This search looks for the shear strain between [1-100] and [11-20] at which the minimum direct gap of SiC (wurtzite) equals 3.957 eV within 0.009 eV. Each run is a TM calculation in VASP 6.6.1. In this workflow I am limited to the settings 0, +1.5, +3 and +4.5 %.

Starting at +4.5 %, I get 3.789 eV. Run one was made at the extreme setting and fell short of the target. With the remaining settings all on one side, +1.5 % came next. Its result was 3.905 eV. From the last two runs, a linear estimate gives roughly +0.2 %. I use 0 %, as close as the settings allow, and get 3.963 eV. That is within the tolerance, so the search stops here.